We are given 8 crystals of space group P2_1. We look for one whose effective electron mass equals 0.580 mₑ to within 0.010 mₑ. Each candidate is calculated separately with PBE in GPAW 26.7.0. The crystal structures were relaxed beforehand with PBEsol. Earlier calculations provide one number per candidate, the band gap. The table shows them.

```
candidate,band gap (eV)
Cd2SiGeN4,1.41
YNbO4,2.63
SiAsPO7,3.24
WTeO6,0.49
Mg2SiGeN4,3.51
AlNO4,5.59
SiCO4,6.40
Na5InSe2S2,1.80
```

Among crystals of space group P2_1, a larger band gap mostly goes with a larger effective electron mass. This is known from earlier results. It helps us choose the next candidate.

The first candidate is WTeO6. Its effective electron mass comes out as 0.556 mₑ.

Too low. Next comes Cd2SiGeN4, with a larger band gap of 1.41 eV. It yields 0.220 mₑ.

The result for Cd2SiGeN4 moved away from the target. This goes against the rule of thumb. Clearly the band gap is not all that counts. We continue the search. We are below the target. We therefore move to a larger band gap. The candidate SiAsPO7 has 3.24 eV and gives 0.578 mₑ.

This lies within the tolerance. The search therefore stops at this crystal.